# Finding the pressure that gives ZrSnSe4 (Cmmm) a target density

We run VASP 6.6.1 with PBEsol at several values of the pressure until the density of ZrSnSe4 (Cmmm) lies within 0.02 g/cm³ of 5.72 g/cm³. The setup permits runs at 0, 1.5, 3, 4.5 and 6 GPa. No intermediate or further settings enter the calculation.

Starting at 0 GPa, we find 5.48 g/cm³.

The current value is too low. Since pressure raises the density, the search moves to 1.5 GPa, which gives 5.61 g/cm³.

The last two runs define a line that meets the target at roughly 2.8 GPa. We take the nearest setting, 3 GPa, and get 5.72 g/cm³.

This is close enough to the target of 5.72 g/cm³, and the protocol ends after three runs.